Our question: at what biaxial strain in the (001) plane does the density of Co8Si3Ge (Pm) reach 7.92 g/cm³, within 0.01 g/cm³? We answer it with MACE-MPA-0 calculations in MACE. Our choice is limited to 0, +0.5, +1 and +1.5 %. Any other setting is outside what we can compute.

The first run is at 0 %. It gives 8.01 g/cm³. We are too high at the moment. Recall that stretching a crystal usually lowers its density. This points us to +1 %, which gives 7.92 g/cm³. This is within the tolerance, and the search ends. In total we made two runs.